At which biaxial strain in its plane does the maximum atomic spin moment of Mn2AsPS6 (single layer) reach 4.125 μB, within 0.005 μB? Calculations with r2SCAN in VASP answer this. We can run at 0, +1.5, +3 and +6 % and at no other setting.

A first calculation at +1.5 % yields 4.047 μB.

That is too low, and one run does not show which way to go, so a second run follows at +6 %. It gives 4.125 μB. With 4.125 μB at +6 %, the target of 4.125 μB is met after two runs.